The aim is to find the biaxial strain in the (0001) plane at which Cd3TeSe2 (P3m1) has a density of 5.610 g/cm³, to within 0.009 g/cm³. Each trial setting is calculated with PBEsol using the unnamed plane-wave code. Runs are available at 0, +1, +2 and +3 % and at no other settings.

At +1 %, the starting point, the calculation yields 5.671 g/cm³. The value obtained so far is too high. Since stretching a crystal usually lowers its density, the next run uses +2 %, which gives 5.608 g/cm³. The result is close enough to the target of 5.610 g/cm³, and no further runs are needed.